# A search among crystals with the Heusler structure for a given effective electron mass: progress report

Which of the 8 crystals with the Heusler structure reaches an effective electron mass of 0.33 mₑ, within 0.01 mₑ? We answer this by calculating candidates one at a time with r2SCAN in GPAW. We start from the minimum direct gap of each candidate, which earlier calculations provide:

| candidate | minimum direct gap (eV) |
|---|---|
| NaLi2As | 2.3 |
| CsNa2As | 1.2 |
| CsNa2Sb | 1.4 |
| Ca2AuN | 0.8 |
| Ba2AgSb | 0.8 |
| CsNa2P | 1.5 |
| CsNa2Bi | 0.7 |
| NaLi2P | 3.0 |

Among crystals with the Heusler structure, a larger minimum direct gap has mostly gone together with a larger effective electron mass in earlier results. That trend helps decide which candidate to try next. A first run for CsNa2As yields 0.13 mₑ. This falls short of the target. A candidate with a larger minimum direct gap is needed, and NaLi2P, with a minimum direct gap of 3.0 eV, gives 0.32 mₑ. The result lies close enough to 0.33 mₑ, which makes this crystal the one we wanted. The search ended after two runs.